## Selecting from crystals that contain lead by band gap

The target is a band gap of 3.37 eV, within 0.08 eV. The candidates are 15 crystals that contain lead. Each run uses PBE+D3 in GPAW on one candidate. A prior relaxation with PBE+D3(BJ) provided the structures for these calculations. The table below lists the known mean atomic mass of each candidate.

<table>
<tr><th>candidate</th><th>structure</th><th>mean atomic mass (u)</th></tr>
<tr><td>Ca2SnPbF8</td><td>P4mm</td><td>46.50</td></tr>
<tr><td>ZnPbSe2</td><td>P-6m2</td><td>107.63</td></tr>
<tr><td>Ga4PbTe7</td><td>P-3m1</td><td>114.94</td></tr>
<tr><td>PbBi4Te7</td><td>P-3m1</td><td>161.36</td></tr>
<tr><td>SnPbP2</td><td>R3m</td><td>96.96</td></tr>
<tr><td>SiPbN2</td><td>P3m1</td><td>65.82</td></tr>
<tr><td>In4PbTe7</td><td>P-3m1</td><td>129.97</td></tr>
<tr><td>SnPbSb2</td><td>R3m</td><td>142.36</td></tr>
<tr><td>SnPbO2</td><td>P4/nmm</td><td>89.48</td></tr>
<tr><td>Si4PbC7</td><td>P-6</td><td>33.63</td></tr>
<tr><td>HgPbO2</td><td>Pmma</td><td>109.95</td></tr>
<tr><td>GePbAs2</td><td>R3m</td><td>107.42</td></tr>
<tr><td>PbO</td><td>Pbcm</td><td>111.60</td></tr>
<tr><td>CdPb3O4</td><td>P4mm</td><td>99.75</td></tr>
<tr><td>SnPbBi2</td><td>R3m</td><td>185.97</td></tr>
</table>

Among crystals that contain lead, a higher mean atomic mass mostly goes with a smaller band gap. The search uses this to pick candidates.

1. HgPbO2 is calculated first. It gives 0.00 eV.
2. Too low a value calls for a lower mean atomic mass. The next candidate is Ca2SnPbF8, at 46.50 u. The result is 3.34 eV.

The result matches the target of 3.37 eV within the tolerance. The search ends with this crystal.